## Searching crystals of space group R32 for a target Young's modulus

The aim is to find, among 12 crystals of space group R32, one whose Young's modulus is 197.6 GPa to within 4.0 GPa. Each candidate is calculated in turn with SevenNet-0, using SevenNet 0.13.0.

The table below lists the volume per atom for each candidate, taken from earlier calculations.

```
candidate    volume per atom (Å³)
Al2GaInO6                   10.20
Nb3V3Ga2                    15.66
Co2Ru3Mo3                   13.85
Cr3Pt2W3                    14.58
Sc2GaInO6                   11.84
Co2NiRh3                    12.72
Nb3Pt2Mo3                   16.70
InFeO3                      11.95
YTlO3                       15.04
Ba3Cd3SiGe2                 31.44
Ti3Nb3Bi2                   19.13
Zr3Mn3Bi2                   19.68
```

Past results for crystals of space group R32 point the way: a larger volume per atom has mostly come with a lower Young's modulus, and the choice follows from that.

The search begins with Co2Ru3Mo3. Its Young's modulus is 176.6 GPa. Too low a value calls for a smaller volume per atom. The candidate Sc2GaInO6, with 11.84 Å³, is calculated next and gives 164.0 GPa. The step to Sc2GaInO6 went against expectations and away from the target. The volume per atom alone does not decide the outcome, and we continue from here. We are below the target. So we look for a smaller volume per atom. Al2GaInO6, at 10.20 Å³, gives 199.0 GPa. This crystal meets the requirement, which finishes the search after three runs.